Selecting crystals of space group P-31m by density of states near the Fermi level

Among 8 crystals of space group P-31m, one with a density of states near the Fermi level of 0.306 states/eV per atom within 0.010 states/eV per atom is sought. LAK calculations in VASP treat one candidate at a time. Earlier calculations provide the volume per atom for all candidates, as shown here.

| candidate | volume per atom (Å³) |
|---|---|
| Ta2C | 14.1 |
| Mo2C | 12.8 |
| Ta2N | 13.7 |
| Mo2N | 12.6 |
| Nb2C | 14.4 |
| W2C | 12.6 |
| Nb2N | 13.9 |
| Ti2N | 12.6 |

Within crystals of space group P-31m, earlier data link a larger volume per atom with a lower density of states near the Fermi level in most cases. This guides the choice, and the rule is not applied beyond crystals of space group P-31m.

First candidate: W2C, giving 0.550 states/eV per atom. This is too high, so a crystal with a larger volume per atom is next: Ta2N, with 13.7 Å³. It gives 0.303 states/eV per atom. The search stops here, since this crystal meets the target. Total: two runs.